**Selecting a crystal from crystals that contain indium by its minimum direct gap**

Goal: one of 13 crystals that contain indium with a minimum direct gap of 0.80 eV, within 0.10 eV. Candidates are calculated singly with RPBE in GPAW 26.7.0. The geometries come from a prior relaxation carried out with PBEsol. The candidates and their known mean atomic mass are as follows.

\begin{tabular}{lr}
\hline
candidate & mean atomic mass (u) \\
\hline
ScAlInN3 (P2\_1) & 38.1 \\
Al3In5As4P4 (Cm) & 67.4 \\
AlGa2InO6 (Cm) & 37.7 \\
AlInO3 (P6\_3/mmc) & 38.0 \\
AlIn2N3 (P3m1) & 49.8 \\
AlIn2As3 (P3m1) & 80.2 \\
In2Au2S3O3 (C2) & 76.8 \\
AlGaInSb3 (Imm2) & 96.1 \\
GaIn2P3 (P3m1) & 65.4 \\
Al2GaInSb4 (Cm) & 90.7 \\
HfIn2GeO7 (Cm) & 53.9 \\
Ga3InO6 (Cm) & 42.0 \\
AlInAsP (R3m) & 61.9 \\
\hline
\end{tabular}

In earlier results for crystals that contain indium, the minimum direct gap mostly went down when the mean atomic mass went up. This guides the search.

1. The first candidate is AlIn2As3, with a minimum direct gap of 0.37 eV.
2. That is too low, so I take a crystal with a lower mean atomic mass next: Al3In5As4P4, whose mean atomic mass is 67.4 u. It gives 0.83 eV.

That matches the target of 0.80 eV within the tolerance, and I stop after two runs.